We searched 12 crystals that contain oxygen for a crystal whose band gap equals 4.28 eV to within 0.10 eV, calculating one candidate at a time with r2SCAN in the unnamed code. For each candidate, the mean nearest-neighbour distance was already available from earlier calculations and is listed here.

```
candidate  structure  mean nearest-neighbour distance (Å)
BiSbTe2O2       Cmmm                               2.4458
KLiTa2O6         R32                               2.0761
Mg2GeO4        P-3m1                               1.8484
MgBe3O4        I-42m                               1.6942
CaSO4          F-43m                               1.5942
ScTaPb2O6      Fm-3m                               2.1709
Ca2AuBrO2       R-3m                               2.2780
LuAlGa2O6         Cm                               1.8601
TiSi2SnO8       P3m1                               1.6627
Si3GeO8         P2/m                               1.7850
ZrSnO4        P2_1/c                               2.0669
Zr3HfO8         Pmmm                               2.1958
```

Candidates were selected using the trend found earlier for crystals that contain oxygen: a larger mean nearest-neighbour distance mostly came with a smaller band gap.

A first calculation for BiSbTe2O2 yielded a band gap of 0.00 eV. As the last result was too low, the search moved to a smaller mean nearest-neighbour distance and took MgBe3O4 (1.6942 Å), giving 6.70 eV. According to a linear estimate, the target corresponded to a mean nearest-neighbour distance of about 1.9657 Å. The next candidate was ZrSnO4 (2.0669 Å), which gave 3.33 eV. Fitting a straight line to the last two points gave a mean nearest-neighbour distance of roughly 1.9618 Å for the target. The candidate nearest to this, LuAlGa2O6 (1.8601 Å), gave 3.14 eV. The rule of thumb failed for LuAlGa2O6, whose result lay further from the target. The mean nearest-neighbour distance alone was therefore not decisive, and the search went on. Since the value fell short of the target, the next candidate had a smaller mean nearest-neighbour distance. This was Si3GeO8 (1.7850 Å), which gave 4.89 eV. The straight line through the previous two results reached the target at a mean nearest-neighbour distance of about 1.8112 Å. Among those left, Mg2GeO4 was nearest, at 1.8484 Å, and its result was 4.30 eV. This crystal was therefore the one sought, and the search ended.